# Searching crystals of space group R3m for a wanted minimum optical phonon frequency

Which of 10 crystals of space group R3m has a minimum optical phonon frequency of 116.87 cm⁻¹, within 4.00 cm⁻¹? We calculate the minimum optical phonon frequency for one candidate at a time with revPBE+D3(BJ) in SIESTA.

Earlier calculations provide the mean nearest-neighbour distance of every candidate. We collect them in the following table.

```
candidate,mean nearest-neighbour distance (Å)
GaInSb2,2.710
Ga2TeSe,2.533
ZnSiN2,1.778
CaMgTeSe,2.862
MgGeN2,1.893
GaInN2,2.013
SrMgTeSe,2.927
GaInAs2,2.520
MgSnN2,2.059
GaInP2,2.411
```

For crystals of space group R3m, earlier results suggest that the minimum optical phonon frequency is mostly lower where the mean nearest-neighbour distance is larger. We let this guide the search.

1. GaInP2 goes first, with a minimum optical phonon frequency of 58.41 cm⁻¹.
2. The result is below the target, so we pick a crystal with a smaller mean nearest-neighbour distance. MgGeN2, at 1.893 Å, gives 143.77 cm⁻¹.
3. A straight line through the last two results puts the target at a mean nearest-neighbour distance of about 2.056 Å. Of the candidates left, MgSnN2 comes nearest (2.059 Å), and it gives 117.16 cm⁻¹.

So this is the crystal in question, and no further candidates need to be checked.